At what biaxial strain in the (100) plane does ZrNbSiGe (Pmmm) have a volume per atom of 17.046 Å³, within 0.020 Å³? PBEsol runs in GPAW are used to find out. The available settings are -1, -0.5, 0, +0.5 and +1 %, and nothing in between can be run.

Run one: 0 %, giving 16.971 Å³. Because stretching a crystal usually gives it more volume, a value that is too low calls for a move toward +0.5 %. There the result is 17.058 Å³. That is within the tolerance of the target, so the search ends.